## Finding the pressure that gives H4C4NO (C2/c) a chosen band gap

The task: find the pressure at which H4C4NO (C2/c) has a band gap of 3.66 eV, within 0.02 eV. We calculate with HISS in the unnamed plane-wave code. The calculations start from crystal structures that r2SCAN+D3(BJ) has already relaxed. Here the calculation accepts only a few settings, namely 0, 1.5, 3 and 4.5 GPa.

We start with 4.5 GPa and obtain 3.58 eV. Our first choice is the setting at one end of the range, and the result is too low. Only one side is left to search. We continue with 1.5 GPa, which gives 3.76 eV.

If we draw a straight line through the last two results, it hits the target near 3.2 GPa. At 3 GPa, the nearest setting, we obtain 3.66 eV. That value lies close enough to the target, 3.66 eV, and we stop after three runs.